## Tuning the mean nearest-neighbour distance of In8As7P (I-42m) through the biaxial strain in the (110) plane

To find the biaxial strain in the (110) plane at which In8As7P (I-42m) attains a mean nearest-neighbour distance of 2.6581 Å, within 0.0010 Å, we performed a series of MACE-MPA-0 calculations with MACE 0.3.16. Since runs are possible only at -0.75, 0, +0.75 and +1.5 %, the answer is restricted to these values.

Starting at 0 %, we obtain 2.6518 Å.
It is known that stretching a crystal usually moves its atoms apart. As the current result was too low, this pointed to +1.5 % as the next setting, and the run there gave 2.6639 Å.
From a linear estimate through the previous two runs, the target should lie at about +0.78 %. The closest setting that can be used is +0.75 %, and it gives 2.6581 Å.
This value lies within the tolerance, so the search was complete after three runs.